## Finding a crystal with a chosen minimum direct gap among crystals that contain fluorine

This search covers 12 crystals that contain fluorine. The goal is a minimum direct gap of 7.45 eV, within 0.20 eV. Candidates are calculated one at a time with PBE in FLEUR. These calculations start from structures relaxed with r2SCAN.

We already have the mean atomic mass of each candidate. The table shows these values.

| candidate | structure | mean atomic mass (u) |
|---|---|---|
| SnPbCl2F2 | P4mm | 72.47 |
| BeF2 | fluorite | 15.67 |
| CaClF | P4/nmm | 31.51 |
| CsCdF3 | cubic perovskite | 60.46 |
| K2SiF6 | Fm-3m | 24.47 |
| PbClF | P4/nmm | 87.22 |
| CaF2 | fluorite | 26.02 |
| NaSbF4 | R-3m | 36.79 |
| BaClF | P4/nmm | 63.93 |
| SnPbBr2F2 | P4mm | 87.29 |
| SrClF | P4/nmm | 47.36 |
| BaSrCl2F2 | Imma | 55.64 |

Earlier results for crystals that contain fluorine show a trend. Those with a higher mean atomic mass mostly have a smaller minimum direct gap. We use this to choose the next candidate.

1. First comes NaSbF4. The calculated minimum direct gap is 3.74 eV.
2. Too low. We move to a lower mean atomic mass and choose BeF2 (15.67 u). The result is 7.63 eV.

The value agrees with 7.45 eV within the tolerance. So this crystal is the one we wanted.